The question is at which share of P replaced by Sb the lattice parameter a of BP (wurtzite) reaches 3.26 Å, within 0.03 Å. We answer it with r2SCAN calculations in the unnamed code. For this question, the choice is limited to 0, 16.7, 66.7, 83.3 and 100 %, since those are the only settings at which runs are possible.

Starting at 66.7 %, we obtain 3.52 Å.

Since the value is too high and one run says nothing about direction, we add a run at 16.7 %, which yields 3.27 Å. This is acceptably close to the target of 3.26 Å, so the search is complete.